Which of the crystals that contain lanthanum has the wanted maximum zone-centre phonon frequency without LO shift

This entry searches 11 crystals that contain lanthanum for one whose maximum zone-centre phonon frequency without LO shift is 668 cm⁻¹ to within 20 cm⁻¹. Candidates are calculated one after another with SevenNet-l3i5, using SevenNet 0.13.0. The following table lists the candidates with the mean atomic mass of each, taken as known.

| candidate | mean atomic mass (u) |
|---|---|
| LaYAl2Se6 (R32) | 75.56 |
| RbLaTiO4 (I4mm) | 48.03 |
| LaTiAsO6 (P312) | 39.74 |
| LaYSc2O6 (P3m1) | 41.37 |
| La2HfPbO6 (R-3) | 75.95 |
| La2LuScO6 (P-6m2) | 59.37 |
| La2In8Co (P4/mmm) | 114.12 |
| LaAl2BiO6 (P4/mmm) | 49.78 |
| LaAu (Cmcm) | 167.94 |
| CsLaBi2O7 (P4/mmm) | 72.89 |
| RbLaTi2S6 (P4/mmm) | 51.25 |

Among crystals that contain lanthanum, a higher mean atomic mass has generally gone together with a lower maximum zone-centre phonon frequency without LO shift in earlier results, which helps to decide which candidate to try.

1. The search opens with La2In8Co, for which the result is 155 cm⁻¹.
2. Since the result lies below the target, the next candidate should have a lower mean atomic mass. The crystal LaYSc2O6, with 41.37 u, gives 619 cm⁻¹.
3. To bring the result up, a crystal with a lower mean atomic mass is needed, and LaTiAsO6, with a mean atomic mass of 39.74 u, gives 662 cm⁻¹.

The result lies within the allowed deviation from the target, and this crystal ends the search.